# The hunt for a set band gap among crystals of space group P-43m

Calculations with G0W0@PBE in VASP are made one candidate at a time, to find which of 10 crystals of space group P-43m has a band gap of 3.3 eV, within 0.1 eV. Before these calculations, the crystal structures had been relaxed with PBEsol. Known values of mean atomic mass for all candidates are collected below.

```json
[
  {"candidate": "Mg4HfN4", "mean atomic mass (u)": 36.86},
  {"candidate": "Al3InP4", "mean atomic mass (u)": 39.96},
  {"candidate": "SrLi3GaTe4", "mean atomic mass (u)": 76.51},
  {"candidate": "Be4SeS3", "mean atomic mass (u)": 26.40},
  {"candidate": "Al3InAs4", "mean atomic mass (u)": 61.93},
  {"candidate": "GaAl3N4", "mean atomic mass (u)": 25.84},
  {"candidate": "ScB3N4", "mean atomic mass (u)": 16.68},
  {"candidate": "SrLiIn3P4", "mean atomic mass (u)": 62.55},
  {"candidate": "Al3InSb4", "mean atomic mass (u)": 85.35},
  {"candidate": "Mg4ZrN4", "mean atomic mass (u)": 27.16}
]
```

Guided by earlier results for crystals of space group P-43m, the search relies on the finding that those with a higher mean atomic mass mostly show a smaller band gap.

A calculation for ScB3N4 opens the search and yields 3.9 eV. Too high, then. Next is Mg4ZrN4, whose mean atomic mass of 27.16 u is higher, and it yields 3.5 eV. Joining the last two results with a straight line points to a mean atomic mass of roughly 32.40 u. That makes Mg4HfN4, with 36.86 u, the next choice. It returns 3.4 eV. That matches the target of 3.3 eV, so this crystal is the one sought.